Matching a set minimum direct gap for La2ScAlO6 (R-3) by varying the biaxial strain in the (0001) plane

The aim is to find the biaxial strain in the (0001) plane at which the minimum direct gap of La2ScAlO6 (R-3) reaches 4.50 eV, to within 0.01 eV. This is determined from calculations with PBE in Quantum ESPRESSO. Runs can be carried out at -0.8, 0, +0.8 and +1.6 %, and nowhere in between.

At 0 %, the first calculation gives 4.42 eV. This lies below the target. To establish the direction, a second run is carried out at +0.8 %, which gives 4.34 eV. On a linear estimate from the two latest runs, the target lies near -0.80 %. The nearest setting is -0.8 %, giving 4.49 eV. As this is within the tolerance around the target, the search ends.